We want to find the pressure that brings the lattice parameter c of TiPtTe4 (P2/m) to 6.62 Å, give or take 0.01 Å, using rev-vdW-DF2 in VASP. Runs can be done at 0, 2, 4 and 6 GPa, but not at any setting in between or beyond.

We start at 6 GPa and get 6.54 Å. Physics helps here: pressure usually shortens the lattice parameters. As the current value is too low, we move to 2 GPa. The result is 6.69 Å. A straight line through the last two runs reaches the target at about 3.9 GPa. The nearest available setting is 4 GPa, which gives 6.62 Å. This lies within the tolerance, and we stop here after three runs.